At which thickness of a film with (100) faces does the surface energy of CoPtSiGe (Pmn2_1) reach 1.593 J/m², within 0.002 J/m²? Calculations with MACE-MPA-0 in MACE should answer this. The available settings are 3.5, 5.2, 7 and 8.7 Å, and no others.

The search begins at 7 Å, with a result of 1.587 J/m². That falls short of the target. A second run at 5.2 Å should show the direction, and it gives 1.543 J/m². That step went the wrong way, so the next run is on the other side, at 8.7 Å. It gives 1.593 J/m². That is within the tolerance, so the search stops here.